To find a formation energy of -0.11 eV/atom within 0.01 eV/atom among 8 crystals that contain iron, the candidates are calculated one by one with PBE in SIESTA 5.4.2. Each candidate's mean atomic mass is known in advance and appears in the following table.

| candidate | mean atomic mass (u) |
|---|---|
| MnFeNi2 (P4mm) | 57 |
| FeNi2Sn3 (Cmmm) | 88 |
| Fe5NiTe6 (P-3m1) | 92 |
| FePd3 (Pmmm) | 94 |
| MnFePd2 (P4/mmm) | 81 |
| FeMo3N4 (P2/m) | 50 |
| Fe2CoSi (P4/mmm) | 50 |
| FeRuSi4 (R-3m) | 45 |

For crystals that contain iron, earlier results indicate that the mean atomic mass and the formation energy mostly rise together: a higher mean atomic mass tends to accompany a higher formation energy. The choice of candidates follows this.

For FeNi2Sn3, the first candidate, the calculation gives -0.02 eV/atom. Too high a value calls for a lower mean atomic mass, so MnFePd2 (81 u) follows. It gives -0.12 eV/atom. With this result the search for a crystal matching -0.11 eV/atom is complete.